The aim of this part of the work was to locate the biaxial strain in its plane for which the minimum direct gap of MoSe2 (single layer) equals 1.302 eV within a tolerance of 0.030 eV. The calculations were carried out with PBE in VASP 6.6.1. Since runs are possible only at -3, -1.5, 0, +1.5 and +3 %, the answer is restricted to these values.

Starting at −3 %, we obtain 1.770 eV. With the first run at the edge of the range giving too high a value, the search could continue in one direction only, and the run at 0 % then gave 1.450 eV. Drawing a straight line through the last two points suggests that the target is reached at roughly +1.4 %. At the nearest available setting, +1.5 %, the calculation yields 1.310 eV. The result is thus within the tolerance, and the search concluded after three runs in total.